## Selecting crystals that contain bromine by their band gap

Among 8 crystals that contain bromine, we searched for one with a band gap of 2.39 eV to within 0.10 eV. Each candidate was calculated in turn with rev-vdW-DF2 as implemented in VASP. All structures were first relaxed with r2SCAN, a method other than the one used here.

The candidates and their known mean atomic mass are listed below.

| candidate | mean atomic mass (u) |
|---|---|
| Cs2HgPBr6 (P4/mmm) | 97.68 |
| CsKGe2Br6 (Pm) | 79.67 |
| WPb3BrClO5 (Cmcm) | 90.98 |
| Cs2AuPBr6 (P4/mmm) | 97.32 |
| Au4Br2N3Cl (C2) | 102.52 |
| CsAg2Br3 (Cmcm) | 98.06 |
| CsAg2BrCl2 (Cmcm) | 83.24 |
| Cd2AsBr (P-6m2) | 94.91 |

In earlier results for crystals that contain bromine, crystals whose mean atomic mass is higher mostly have a smaller band gap. We rely on this trend when selecting candidates.

We started with Au4Br2N3Cl, which gave 0.00 eV.

Since the value was below the target, we chose a crystal with a lower mean atomic mass. The choice was WPb3BrClO5, at 90.98 u, which gave 2.41 eV.

It is therefore the crystal that was looked for. The search required two runs.